Which of 12 crystals that contain zinc has a minimum direct gap of 2.604 eV, within 0.080 eV? The minimum direct gap is calculated for one candidate at a time with PBE0 in the unnamed code. Relaxation of the crystal structures had been carried out earlier, with PBEsol. For all candidates, the mean atomic mass is known in advance, as given in the following table.

| candidate | mean atomic mass (u) |
|---|---|
| TiZnCu2S4 (I-42m) | 46.1 |
| ZnSiN2 (R3m) | 30.4 |
| Na2HfZnO4 (C2/m) | 44.2 |
| MgZnO2 (Cm) | 30.4 |
| ZnS (zinc blende) | 48.7 |
| MgZnTe2 (R3m) | 86.2 |
| ZnS (NiAs type) | 48.7 |
| ZnCdSn2O4 (Pmm2) | 59.9 |
| MgZnO2 (P3m1) | 30.4 |
| ZnCdSeS (R3m) | 72.2 |
| Mg2ZnCdO4 (Pmm2) | 36.3 |
| ZnS (P6_3mc) | 48.7 |

The choice of the next candidate follows a tendency seen in earlier results for crystals that contain zinc, where a higher mean atomic mass mostly goes with a smaller minimum direct gap. We start with ZnCdSeS, which gives 2.452 eV. With the result below the target, we continue with ZnCdSn2O4, whose mean atomic mass is lower at 59.9 u. It gives 2.629 eV. This crystal is therefore the one that was sought, and the search ends after two runs.